Take Ga2AsBr (R3m). We change its biaxial strain in the (0001) plane until the in-plane stress is 0.73 GPa, within 0.08 GPa. The calculations are rev-vdW-DF2, done in VASP. Nothing between the listed points is computed. The available settings are -1, -0.5, +0.5 and +1 %.

First try: -0.5 %. That gives -0.40 GPa.
The value came out too low. What we know is that more stretching needs more tensile stress. So +0.5 % is the sensible next step. It gives 0.38 GPa.
The last two runs define a straight line. That line reaches the target around +0.95 %. So we go to +1 %, which gives 0.75 GPa.
This is close enough to 0.73 GPa. We are done, after three runs.